# Screening crystals that contain zirconium for a specified band gap

This experiment searches 11 crystals that contain zirconium for a band gap of 3.675 eV, with a tolerance of 0.200 eV. The band gap of each candidate is obtained separately with HSE06@PBE in GPAW 26.7.0. The structures used here come from an earlier relaxation carried out with PBEsol.

For each candidate the mean atomic mass is known in advance. The table gives these values.

```
candidate	mean atomic mass (u)
ZrHfO4 (Pmma)	55.62
SrZrO3 (Amm2)	45.37
ZrHfS4 (Cmmm)	66.33
SrZr2PbO6 (Pmm2)	57.33
ZrPtSi (half-Heusler)	104.80
ZrSiO4 (Imm2)	30.55
ZrGe2SnO6 (R3m)	45.12
ZrHfO4 (P2_1/c)	55.62
Ba4Zr2SnPbO12 (I4/mmm)	62.48
Zr2N2O (C2/m)	45.29
Zr2Se3S (C2)	75.24
```

Earlier results for crystals that contain zirconium show that those with a higher mean atomic mass mostly have a smaller band gap. This guides the choice of candidates. Candidate 1: Zr2N2O. Result: 3.117 eV. The result falls short of the target. The next candidate therefore has a lower mean atomic mass: ZrGe2SnO6 (45.12 u), which gives 3.665 eV. The result matches the target of 3.675 eV, so this crystal is the one looked for, found after two runs.